Finding a target mean nearest-neighbour distance among crystals that contain gallium

The task: among 10 crystals that contain gallium, find a crystal with a mean nearest-neighbour distance of 2.392 Å, within 0.010 Å. VASP with PBE calculates one candidate after another. The following table shows the mean atomic mass, known in advance for every candidate.

\begin{tabular}{lrr}
\hline
candidate & structure & mean atomic mass (u) \\
\hline
Al5Ga3SbP7 & Cm & 43 \\
AlGaIn2Sb4 & P1 & 102 \\
SrZn2Ga2 & P4/nmm & 72 \\
Ga6Sb5As & Cm & 92 \\
AlGaIn2Sb4 & R3m & 102 \\
Ga2Ag & R-3m & 82 \\
Ga5AsP2N2 & R3m & 51 \\
AlGa3In2P6 & Pm & 54 \\
GaCoW2 & Heusler & 124 \\
AlGa2BiAs2 & I-4m2 & 88 \\
\hline
\end{tabular}

Earlier results for crystals that contain gallium guide the search. In these crystals, the mean nearest-neighbour distance is mostly larger when the mean atomic mass is higher. The first candidate, Ga2Ag, gives 2.842 Å. The result lies above the target. We therefore turn to Al5Ga3SbP7, whose mean atomic mass of 43 u is lower, and obtain 2.398 Å. Al5Ga3SbP7 meets the target with 2.398 Å, after two runs.